This section finds the strain along [110] under uniaxial stress at which AlPd (CsCl type) has a transverse strain of 0.67 %, within 0.06 %. The runs use PBEsol in VASP 6.6.1. The available runs are limited to -1.6, -0.8, +0.8 and +1.6 %.

The search starts at +0.8 %. This gives -0.28 %. The next run uses -1.6 % and gives 0.63 %. This choice follows from the last result, which was too low, and from the fact that a crystal that is stretched in one direction usually shrinks across it. This meets the target of 0.67 % within the tolerance. The search is complete.